Using PBEsol in VASP, I looked for the biaxial strain in the (110) plane at which the density of GaAlP2 (P-4m2) equals 3.17 g/cm³ to within 0.01 g/cm³. I could only run the calculations at -1.2, 0, +1.2 and +2.4 %, so the answer has to come from those settings.

I began with 0 %, which gives 3.25 g/cm³.

So far the value was too high. It is well established that stretching a crystal usually lowers its density, so the next setting to try was +2.4 %, and it gave 3.17 g/cm³. This is within the tolerance, so the search is over.